The biaxial strain in the (010) plane at which Zn3Pt3Sn2 (Pmm2) reaches a desired strain normal to the plane

To find where the strain normal to the plane of Zn3Pt3Sn2 (Pmm2) comes to 1.208 %, within 0.300 %, we vary the biaxial strain in the (010) plane and calculate each setting with PBEsol in VASP. We can compute the crystal only at -2, -1, +1 and +2 %.

Starting at +2 %, we get -2.319 %. The current value is too low. It is known that a crystal that is stretched in a plane usually gets thinner across it, so the search shifts to -1 % and finds 1.255 %.

This result lies close enough to the target of 1.208 %, and the search ends after two runs. An interpolation between the runs places exactly 1.208 % near -0.96 %.